**Finding the pressure that gives InSiPb (P6_3/mmc) a chosen lattice parameter a**

Using MACE with MACE-MPA-0, we search for the pressure at which the lattice parameter a of InSiPb (P6_3/mmc) equals 5.2364 Å within 0.0030 Å. Calculations can only be run at the following settings: 0, 0.5, 1 and 1.5 GPa.

The first calculation is made at 0 GPa and gives 5.2550 Å. The current value is too high, and pressure usually shortens the lattice parameters. This points towards 1 GPa, where the result is 5.2185 Å.

From a straight line through the two most recent points, the target lies near 0.51 GPa. At 0.5 GPa, the nearest available setting, the result is 5.2364 Å. This result is close enough to the target, so no further runs are needed.

Below is a summary of all the runs, kept in the order in which they were made.

```
pressure (GPa)   a (Å)
0               5.2550
1               5.2185
0.5             5.2364
```